Finding the strain along [11-20] under uniaxial stress that gives Si3Sn (P3m1) the wanted maximum zone-centre phonon frequency without LO shift

Goal: find the strain along [11-20] under uniaxial stress at which the maximum zone-centre phonon frequency without LO shift of Si3Sn (P3m1) is 451 cm⁻¹, give or take 1 cm⁻¹. The calculations are done with PET-OMAD-S in UPET 0.3.1. Only a fixed set of settings is available for runs, namely -1.6, -0.8, 0, +0.8 and +1.6 %.

We start at 0 % and get 443 cm⁻¹. The value is too low, but one run does not show the direction. We try -0.8 % next and get 447 cm⁻¹. Drawing a straight line through the last two results puts the target near -1.60 %. We run the closest setting, -1.6 %, and get 451 cm⁻¹. With that, the result is inside the tolerance and no further runs are needed.